We look among 10 crystals of space group Pm for one with a volume per atom of 28.94 Å³, within 0.60 Å³. The volume per atom is calculated for one candidate at a time, with SevenNet-l3i5+D3(BJ) in SevenNet. We already know the mean atomic mass of all candidates. The table shows it.

| candidate | mean atomic mass (u) |
|---|---|
| Bi4Te2SeS3 | 126.6 |
| GaIn3Se3S | 85.4 |
| NaLiH2S2 | 16.0 |
| GdY3Sc4O12 | 39.8 |
| BaPb3O4 | 102.9 |
| Cs2SnPbBr3Cl3 | 93.8 |
| Mo4TeSe6S | 84.8 |
| GaInSe2 | 85.6 |
| LaLu2YO6 | 67.4 |
| NaCuH2S2 | 25.4 |

This trend holds for crystals of space group Pm in earlier results: a higher mean atomic mass mostly means a larger volume per atom. It guides the next choice.

1. The search begins with GdY3Sc4O12, which gives 12.37 Å³.
2. Since the value is too low, we try BaPb3O4. Its mean atomic mass of 102.9 u is higher. The result is 19.76 Å³.
3. Since this is too low, a crystal with a higher mean atomic mass is taken next: Bi4Te2SeS3, with a mean atomic mass of 126.6 u, which gives 28.70 Å³.

It meets the target within the tolerance. The search ends after three runs.